The task is to pick, from 10 crystals that contain germanium, one with a maximum zone-centre phonon frequency without LO shift of 398 cm⁻¹, allowing 6 cm⁻¹ either way. The maximum zone-centre phonon frequency without LO shift of each candidate is calculated with rVV10 in Quantum ESPRESSO 7.5, one at a time. For each candidate, the volume per atom is known from previous calculations. These values are collected here.

| candidate | volume per atom (Å³) |
|---|---|
| Ge2SeS (Pmn2_1) | 23.56 |
| SiGe (zinc blende) | 22.06 |
| GeBi2Te4 (R-3m) | 33.83 |
| TaGe (zinc blende) | 25.35 |
| Au2Ge2Te5 (P-3m1) | 27.25 |
| Ge2Sb2Te5 (P-3m1) | 31.50 |
| Sc2Ge2Te5 (P-3m1) | 29.78 |
| GeSb2S4 (R3m) | 24.25 |
| Y2Ge2Te5 (P-3m1) | 32.20 |
| GeBi4Te7 (P-3m1) | 34.64 |

For crystals that contain germanium, earlier results show that the volume per atom and the maximum zone-centre phonon frequency without LO shift mostly move in opposite directions, so that a larger volume per atom goes with a lower maximum zone-centre phonon frequency without LO shift. We used this trend to pick the next candidate. We begin the search with GeBi4Te7 and obtain a maximum zone-centre phonon frequency without LO shift of 140 cm⁻¹. We need to bring the value up, so the next crystal should have a smaller volume per atom. We pick SiGe (22.06 Å³) and get 398 cm⁻¹. With this result the crystal meets the requirement, and the search stops.